Finding the thickness of a film with (010) faces at which the ionisation energy of Ga3InAs2P2 (Cm) is 5.148 eV, within 0.008 eV, took several PBEsol calculations in VASP 6.6.1, which I describe below. Bear in mind that the calculations can be set up at 4, 6, 8 and 10 Å and at no other settings.

The first run, at 8 Å, gave 5.134 eV.

It was too low, and without a second point I had no idea which way to go, so I ran 4 Å as well, giving 5.347 eV.

With the target somewhere between the results at 4 Å and 8 Å, I chose 6 Å, between the two, and obtained 5.153 eV.

Since this lies within the tolerance, the search was complete after three runs.

The runs I mentioned are gathered in the following table, in the same order as I ran them.

```
thickness (Å)  ionisation energy (eV)
8                               5.134
4                               5.347
6                               5.153
```